Which of 11 crystals that contain aluminium has a refractive index of 2.078, within 0.040? We calculate the refractive index one candidate at a time with PBEsol in the unnamed code.

For each candidate, the band gap is known from earlier calculations and appears below.

```
candidate     structure  band gap (eV)
AlGaInB5N8           Pm          2.546
AlCdNO           Pmc2_1          0.783
Na2AlGaS4           I-4          3.048
Al5As2P3          I-4m2          1.310
Al4GaInAs2P4         C2          1.332
YScAlGaN4            Pm          1.783
Sc2AlGaO6         P-6m2          3.188
Al2Ga3InP6           C2          1.457
Al4CdAs4S           R3m          1.451
Li2AlInSeS3          P1          2.632
AlInP2           Pmc2_1          1.409
```

Earlier results give us a hint for crystals that contain aluminium. Those whose band gap is larger mostly have a refractive index that is lower, so we pick candidates with that in mind.

We start with AlInP2, whose refractive index comes out as 3.072.

Too high. We move to Sc2AlGaO6, whose band gap is larger at 3.188 eV, and get 2.074.

That lies close enough to 2.078, so this is the crystal the search was meant to find.